We search 11 crystals that contain indium for one with a band gap of 1.216 eV, within 0.070 eV. Each candidate is calculated separately with AM05 in Quantum ESPRESSO. All crystal structures had been relaxed with PBEsol before these calculations.

For all candidates, the mean atomic mass is known in advance:

```
candidate         mean atomic mass (u)
InAgAsCl (R3m)                      83
Sc3In5N8 (P-42m)                    51
VInO4 (Cmcm)                        38
In2BiP (P4mm)                      117
InAg2Au (P-6m2)                    132
In2SbAs (P-4m2)                    107
YScAlInN4 (Cm)                      41
In3As2P (Imm2)                      88
InCuO (Cmme)                        65
GaIn2B3N6 (Cm)                      35
GaInO3 (R3c)                        47
```

Earlier results show a trend for crystals that contain indium. A higher mean atomic mass usually comes with a smaller band gap. We choose candidates with this in mind.

For In2BiP, the first candidate, the band gap is 0.000 eV. Since the result is too low, the next candidate has a lower mean atomic mass: InAgAsCl, at 83 u, giving 0.230 eV. Too low. Next is Sc3In5N8, whose mean atomic mass is lower, at 51 u. The result is 1.165 eV. This crystal fits, and the search is done after three runs.